### Finding the right biaxial strain in the (0001) plane for the density of CdPbSeS (R3m)

You wanted to know what biaxial strain in the (0001) plane brings the density of CdPbSeS (R3m) to 7.166 g/cm³, give or take 0.020 g/cm³. I ran r2SCAN+rVV10 calculations in VASP to find out. I should mention that I'm limited to -1.5, 0, +1.5 and +3 %, and runs at any other setting aren't possible.

Starting at 0 %, I obtained 7.319 g/cm³. So far the value had come out too high. As stretching a crystal usually lowers its density, the sensible next step was +3 %, and that run gave 7.034 g/cm³. Going by a straight line through the two most recent runs, the target should lie near +1.6 %. I used the nearest available setting, +1.5 %, which gave 7.176 g/cm³. That falls within the tolerance, so no further runs were needed.